The aim here is to identify, among 14 crystals of space group P-42m, a crystal whose bulk modulus equals 96.4 GPa within 4.0 GPa. Candidates are calculated one after another with PBEsol in VASP.

The table below lists the volume per atom of each candidate, taken from earlier calculations.

```
candidate   volume per atom (Å³)
AlGaB2As4                  17.93
Y2ScAlN4                   14.87
Al4SbAsP2                  23.09
Zn2CdHgTe4                 31.03
Ga4SbAs2P                  23.40
Ga4Sb2AsP                  24.80
Al4SbAsN2                  16.62
Al2GaBAs4                  20.31
LiNbAg2S4                  26.22
ScGa2InN4                  13.03
Cd4Te2SeS                  30.18
Si5Sn2C                    20.02
Al4AsPN2                   15.17
ZnIn2Se4                   26.56
```

The choice is guided by a trend in earlier results for crystals of space group P-42m: those with a larger volume per atom mostly show a lower bulk modulus.

The first calculation, for Cd4Te2SeS, gives a bulk modulus of 48.2 GPa.

Since the value falls short of the target, the next candidate should have a smaller volume per atom. The choice falls on Al4SbAsP2 (23.09 Å³), which gives 72.8 GPa.

On a linear estimate, the target should be met at a volume per atom near 16.29 Å³. Al4SbAsN2, with a volume per atom of 16.62 Å³, is the nearest of the remaining crystals and gives 100.9 GPa.

A straight line through the preceding two results meets the target at a volume per atom of approximately 17.66 Å³. The candidate closest to this is AlGaB2As4, with 17.93 Å³, and it yields 95.9 GPa.

This crystal thus satisfies the criterion, and the search ends here.